**Selecting from crystals of space group Pmm2 by volume per atom**

Find which of 12 crystals of space group Pmm2 has a volume per atom within 0.7 Å³ of 27.1 Å³. Each candidate is calculated in turn, using PET-OMAD-S in UPET.

Known values of mean atomic mass for the candidates:

```
candidate     mean atomic mass (u)
NaLiCo2O4                     26.5
Ag3Sb                        111.3
CaMgAsBr                      54.8
ScAgTeS                       78.1
Pb2SeS                       131.4
ZrWPBr                        96.5
Zn2Cd2GePbO8                  54.5
Ti3VSi8                       34.9
YScAl2N4                      30.5
Al3Ga3Sb5N                    76.1
Si3Ge                         39.2
Ga2SbAs                       84.0
```

We are guided by earlier results for crystals of space group Pmm2: where the mean atomic mass is higher, the volume per atom is mostly larger as well.

1. The calculation for ZrWPBr, taken first, gives 23.9 Å³.
2. The result is too low, so a crystal with a higher mean atomic mass comes next: Ag3Sb, with a mean atomic mass of 111.3 u. It gives 18.9 Å³.
3. Contrary to the rule of thumb, Ag3Sb took the result further from the target. The mean atomic mass alone does not decide the matter, and we go on. Since the value falls short of the target, we choose a higher mean atomic mass: Pb2SeS (131.4 u), which gives 27.1 Å³.

This is the crystal we were looking for, so the search ends here.